**Screening of crystals that contain yttrium for a chosen mean nearest-neighbour distance**

The aim is a mean nearest-neighbour distance of 1.988 Å (within 0.020 Å) among 14 crystals that contain yttrium. SevenNet-l3i5 calculations in SevenNet treat one candidate at a time. For every candidate, mean atomic mass is known in advance:

```
candidate     structure  mean atomic mass (u)
Y2O3           P4_2/mcm                 45.16
YSc2In2N5        I4/mmm                 47.85
YOF        half-Heusler                 41.30
Y2O3               R-3c                 45.16
LuYAl2O6         P4/mmm                 41.38
YAlO3              P3m1                 32.78
Y2AlN3               R3                 41.14
Y2CdSiO6            R-3                 41.43
YNi4B            P6/mmm                 55.75
YTi3N             Pm-3m                 49.30
YCo3               R-3m                 66.43
Y3CF5             P-62m                 41.52
Y6ScGaN8           C2/m                 47.51
YSc2N3           P2_1/m                 36.81
```

Earlier results for crystals that contain yttrium indicate that those with a higher mean atomic mass mostly have a larger mean nearest-neighbour distance, which is used to guide the search.

For YOF, the first candidate, the calculated mean nearest-neighbour distance is 2.356 Å.

Since the value is too high, YAlO3 is tried next, having a lower mean atomic mass of 32.78 u. It yields 1.972 Å.

Since this agrees with the target of 1.988 Å, the search ends with this crystal.